### Mean nearest-neighbour distance of Ca2ZnN2 (I4/mmm) as a function of share of Ca replaced by Ba

The question is: what share of Ca replaced by Ba brings the mean nearest-neighbour distance of Ca2ZnN2 (I4/mmm) to 2.158 Å, to within 0.004 Å? The calculations use MACE-MPA-0 in MACE. For this question, the set of allowed settings is fixed: 0, 25, 50, 75 and 100 %.

Starting at 0 %, the calculation gives 2.074 Å.

The result of the first run, made at the edge of the range of settings, was below the target. This leaves settings on one side only. Of these, 50 % is run next, with the result 2.104 Å.

The direction was right, but the step was too small. A run at 75 %, further in the same direction, gives 2.128 Å.

Continuing in the same direction, we run at 100 %. The result is 2.157 Å.

This result is within the tolerance, and the search ends after four runs.

All runs from this section are collected in the following table, in the order they were carried out.

| share replaced (%) | mean nearest-neighbour distance (Å) |
|---|---|
| 0 | 2.074 |
| 50 | 2.104 |
| 75 | 2.128 |
| 100 | 2.157 |